## Finding the right biaxial strain in the (001) plane for the density of ZrHfN2 (P4/mmm)

We looked for the biaxial strain in the (001) plane that brings the density of ZrHfN2 (P4/mmm) to 10.038 g/cm³, with a tolerance of 0.020 g/cm³, using PBE in Quantum ESPRESSO. Our choice was restricted to the settings we could actually run, which were 0, +1, +2 and +3 %.

The first run, at 0 %, gives 10.373 g/cm³.

So far the value is too high. We know that stretching a crystal usually lowers its density, so the next step was +2 %, which gave 10.042 g/cm³.

That is within the tolerance, so the search stops here.